This search covers 14 crystals that contain lithium. The goal is a minimum direct gap of 3.518 eV, within 0.100 eV. Candidates are calculated one at a time with PBEsol in CP2K 2026.2. These calculations start from structures relaxed with PBE. The following table gives the known mean atomic mass of every candidate.

\begin{tabular}{lrr}
\hline
candidate & structure & mean atomic mass (u) \\
\hline
Li2VSbO6 & P4/m & 28.3 \\
LiNb2HO6 & R3 & 29.0 \\
KLiTaNbO6 & R3 & 41.6 \\
LiZrCuS3 & Cmcm & 43.0 \\
LiInTl2Cl6 & P-3m1 & 74.3 \\
SrLi8MgB4O12 & P2/m & 15.5 \\
Li8TiO6 & R-3 & 13.3 \\
Li6TeO6 & R-3 & 20.4 \\
Li8SnO6 & R-3 & 18.0 \\
LiInTe2 & I-42d & 94.2 \\
BaSrLi8B4O12 & Cmmm & 19.8 \\
SrCaLi8B4O12 & P2/m & 16.1 \\
LiV2HO6 & R3 & 20.6 \\
SrLi8CdB4O12 & P2/m & 18.9 \\
\hline
\end{tabular}

For crystals that contain lithium, earlier results link two properties. A higher mean atomic mass mostly comes with a smaller minimum direct gap. We pick candidates with this in mind.

The first candidate is SrCaLi8B4O12. Its minimum direct gap comes out as 4.461 eV.

This is too high. So we pick a crystal with a higher mean atomic mass: LiNb2HO6, with 29.0 u. It gives 3.217 eV.

By a straight line through the last two results, we need a mean atomic mass of about 25.9 u. Li2VSbO6 has 28.3 u, the nearest value left. Its result is 1.093 eV.

The result for Li2VSbO6 moved away from the target. This goes against the rule of thumb. So the mean atomic mass is not all that counts. We continue the search. We are below the target. Next is Li8SnO6, with a lower mean atomic mass of 18.0 u. Its result is 3.712 eV.

The last two results give a linear estimate. The target should lie at a mean atomic mass of about 18.8 u. Among those left, SrLi8CdB4O12 is closest at 18.9 u. It yields 3.443 eV.

This crystal meets the tolerance. The search ends after five runs.